## Strain along [110] under uniaxial stress needed for a given uniaxial stress of WMoN (I4_1md)

This search looks for the strain along [110] under uniaxial stress at which WMoN (I4_1md) has a uniaxial stress of 7.652 GPa, within 0.800 GPa. Each run uses PBEsol in Quantum ESPRESSO. Runs are available only at -2, -1, +1 and +2 %.

Starting at -1 %, the calculation gives -4.155 GPa. So far the result is too low. Because more stretching needs more tensile stress, the search moved to +2 %. That run gave 8.062 GPa. The target of 7.652 GPa is reached within the tolerance. The search ends here after two runs. Between the runs, interpolation gives about +1.90 % for exactly 7.652 GPa.